Which of 15 crystals of space group R3m that contain oxygen has a density of 3.1 g/cm³, within 0.2 g/cm³? The density is calculated with PBE in the unnamed code, one candidate at a time. Each candidate's mean atomic mass is already available. Here they are.

```json
[
  {"candidate": "Zn2In2CdO6", "mean atomic mass (u)": 51.71},
  {"candidate": "Zn2AlGaIn2O8", "mean atomic mass (u)": 41.79},
  {"candidate": "SrTiO3", "mean atomic mass (u)": 36.70},
  {"candidate": "SrHfO3", "mean atomic mass (u)": 62.82},
  {"candidate": "PbTiO3", "mean atomic mass (u)": 60.61},
  {"candidate": "TiZnCO", "mean atomic mass (u)": 35.31},
  {"candidate": "GaCuO2", "mean atomic mass (u)": 41.32},
  {"candidate": "SrZrO3", "mean atomic mass (u)": 45.37},
  {"candidate": "Na2V2S3O3", "mean atomic mass (u)": 29.20},
  {"candidate": "AlBiO3", "mean atomic mass (u)": 56.79},
  {"candidate": "HgGeSnO", "mean atomic mass (u)": 101.98},
  {"candidate": "HgSiSnO", "mean atomic mass (u)": 90.85},
  {"candidate": "GaInO3", "mean atomic mass (u)": 46.51},
  {"candidate": "RbLuSO", "mean atomic mass (u)": 77.12},
  {"candidate": "Al2CO", "mean atomic mass (u)": 20.49}
]
```

The choice is guided by a trend seen earlier for crystals of space group R3m that contain oxygen: those with a higher mean atomic mass tend to have a higher density.

1. Candidate one is TiZnCO, and it gives 4.6 g/cm³.
2. Above target. Next is Al2CO, chosen for its lower mean atomic mass (20.49 u), and it gives 2.9 g/cm³.

That matches 3.1 g/cm³ closely enough, so this crystal is the one.